This experiment searches 8 crystals that contain germanium for a band gap of 0.282 eV, allowing 0.040 eV either way. Each candidate is calculated separately with PBEsol, using Quantum ESPRESSO 7.5. Earlier calculations give the formation energy for every candidate, as the following table shows.

```
candidate           formation energy (eV/atom)
HfSi2GeO8 (I-4m2)                       -2.592
Ge7C (P3m1)                              0.346
Cr12CdHgGe2 (Fm-3)                       0.178
TiMoGe (P-62m)                          -0.457
Au2GeS3 (Fdd2)                          -0.099
ZrPtGe (P-43m)                          -0.592
TlGeI2Br (Cm)                           -0.632
Cd2GeO4 (I-42d)                         -1.382
```

Among crystals that contain germanium, a higher formation energy has mostly gone together with a smaller band gap in earlier results. The search uses this as a guide. The first candidate is ZrPtGe, with a band gap of 0.000 eV. The result lies below the target, which points to a lower formation energy. The next candidate is Cd2GeO4, with -1.382 eV/atom, and it gives 1.049 eV. A straight line through the last two results puts the target at a formation energy of about -0.804 eV/atom. Of the remaining candidates, TlGeI2Br comes nearest (-0.632 eV/atom), and it gives 0.782 eV. The search ends here without a match. From the results so far and the rule that guided the search, the wanted crystal should have a formation energy between -0.632 eV/atom and -0.592 eV/atom, but none of the untried candidates falls in that range. The closest result was that of ZrPtGe, with 0.000 eV.